Among 13 crystals of space group Fm-3m, the aim is to find one whose band gap equals 4.7 eV to within 0.3 eV. Candidates are calculated one after another with HSE06@PBE in GPAW. The crystal structures used in these calculations had previously been relaxed with r2SCAN.

The table below lists each candidate together with its mean atomic mass, which is known beforehand.

| candidate | mean atomic mass (u) |
|---|---|
| K2SnF6 | 35 |
| K2SiF6 | 24 |
| K2GeF6 | 29 |
| Tl2TeI6 | 144 |
| Sr2MgWO6 | 48 |
| Cs2NaBiCl6 | 71 |
| Rb2AgBiBr6 | 97 |
| Ag2SnBr6 | 90 |
| Rb3SbBr6 | 86 |
| NaSbF6 | 32 |
| Cs2ZrF6 | 52 |
| LuYF6 | 47 |
| Sr2ZrHfO6 | 54 |

For crystals of space group Fm-3m, earlier results indicate that the mean atomic mass and the band gap mostly move in opposite directions: a higher mean atomic mass tends to accompany a smaller value of band gap. The choice of candidates follows this. The calculation for Cs2ZrF6, taken first, yields 9.6 eV. Too high a value calls for a higher mean atomic mass, so Rb2AgBiBr6 (97 u) follows. It gives 2.1 eV. From a linear estimate, the target corresponds to a mean atomic mass of about 81 u. The search continues with Rb3SbBr6, whose mean atomic mass of 86 u is nearest, and obtains 3.6 eV. A straight line through the last two results places the target at a mean atomic mass of about 78 u. Of the remaining candidates, Cs2NaBiCl6 comes closest with 71 u, and it gives 4.7 eV. The crystal therefore meets the requirement, and no further candidate is examined.